A search over strain along [0001] under uniaxial stress for a given mean nearest-neighbour distance in B2SbP (R3m)

We want to find the strain along [0001] under uniaxial stress at which B2SbP (R3m) has a mean nearest-neighbour distance of 2.045 Å, within 0.001 Å. The runs are done with MACE-MPA-0, using MACE. It is worth stating the constraint explicitly: the only settings available for runs are -3, -1.5, 0, +1.5 and +3 %.

We begin at 0 % and obtain 2.055 Å. The value so far is too high. Since stretching a crystal usually moves its atoms apart, the next setting should lie on the side this indicates, and so we take −3 %, which gives 2.045 Å. This is within the tolerance, and the search is complete after two runs.